Energy above the undeformed crystal of SnO (P4/nmm) as a function of uniaxial strain along x

For SnO (P4/nmm), which uniaxial strain along x gives an energy above the undeformed crystal of 1.6 meV/atom? Within 0.2 meV/atom is close enough. Calculations with PBEsol in the unnamed code will tell. Calculations can be run at -3, -2.4, -1.8, -1.2 and -0.6 %, and at no other setting.

The first run is at -3 %. It gives 4.9 meV/atom.

The result so far is too high. Physics gives a guide here: the energy rises as the crystal is deformed further. Following it, we choose -2.4 % and obtain 3.1 meV/atom.

The change was in the right direction but too small. At -1.8 %, further along, we get 1.7 meV/atom.

This meets the target of 1.6 meV/atom. We stop here.